Pressure as a control on the lattice parameter c of ReMoS4 (P-3m1)

I sought the pressure at which the lattice parameter c of ReMoS4 (P-3m1) comes to 23.4390 Å with a tolerance of 0.0500 Å, running PBE+D3(BJ) calculations in GPAW 26.7.0 at several settings. The available data are limited to the settings 0, 2, 4 and 6 GPa.

The first run, at 0 GPa, gives 23.8785 Å. The search has so far produced a value that is too high. As pressure usually shortens the lattice parameters, the setting to try next is 4 GPa. Its result is 23.1278 Å. On a linear estimate from the last two runs, the target lies at about 2.3 GPa. The next run was therefore at 2 GPa, which is as close as the settings allow, and it gives 23.4412 Å. With this result inside the tolerance, no further runs are needed. The search took three runs.